### Finding the share of Sb replaced by Bi that gives Sb2Te3 (R-3m) a target lattice parameter b

We want the lattice parameter b of Sb2Te3 (R-3m) to come to 4.37 Å, give or take 0.01 Å, and we look for the share of Sb replaced by Bi that does this. Each run is a MACE-MPA-0+D3(BJ) calculation in MACE. Keep in mind that runs are possible only at 0, 25, 50, 75 and 100 %.

Our first calculation is at 75 %. It gives 4.34 Å.
We are below the target and need a second point to find the direction. At 50 % the result is 4.31 Å.
Fitting a straight line through the last two results gives about 100 %. The next run is at 100 %, as close as we can get, and it gives 4.37 Å.
This matches the target of 4.37 Å within the tolerance, so the search stops after three runs.